To find which of 10 crystals that contain indium reaches a band gap of 1.044 eV within 0.050 eV, candidates are calculated in turn with MS2 in GPAW. The geometries of the crystals come from an earlier relaxation with PBEsol.

Each candidate's mean atomic mass, which is already available, is given in the table below.

| candidate | structure | mean atomic mass (u) |
|---|---|---|
| GaIn2P3 | I-4m2 | 65.4 |
| InSi | I-4m2 | 71.5 |
| InP | zinc blende | 72.9 |
| ScInN2 | Pm | 46.9 |
| Ga3InSb4 | P-4m2 | 101.4 |
| InAuAsCl | R3m | 105.5 |
| InAs | zinc blende | 94.9 |
| InSb | zinc blende | 118.3 |
| In2CdO4 | Imma | 58.0 |
| InAlN2 | P3m1 | 42.5 |

The search is guided by a trend seen in earlier results for crystals that contain indium, where a higher mean atomic mass mostly comes with a smaller band gap. We begin with InSi, for which the calculation gives 0.000 eV. The value is below the target. The next candidate therefore has a lower mean atomic mass: InAlN2, at 42.5 u, gives 1.028 eV. The result falls within the tolerance, so this crystal is the one sought, found after two runs.